Among 10 crystals of space group P4/mcc, we look for a volume per atom of 13.64 Å³, allowing 0.40 Å³. Candidates are calculated one after another with PBE in VASP. The candidates and their known mean atomic mass are as follows.

\begin{tabular}{lr}
\hline
candidate & mean atomic mass (u) \\
\hline
Hf4CoP & 134 \\
Tb4CoP & 121 \\
Zr4CoAs & 83 \\
Nb4FeP & 76 \\
V4NiSn & 64 \\
Cr4NiP & 50 \\
Er4CoAs & 134 \\
TaTe4 & 138 \\
Mn4NiGe & 59 \\
Nb4MnAs & 84 \\
\hline
\end{tabular}

Since earlier results for crystals of space group P4/mcc mostly pair a higher mean atomic mass with a larger volume per atom, we choose candidates accordingly. The first candidate is Tb4CoP, with a volume per atom of 24.06 Å³. To bring the value down, the search moves to a lower mean atomic mass and takes Mn4NiGe (59 u), which gives 13.38 Å³. This crystal fits the search, and no further candidates need to be checked.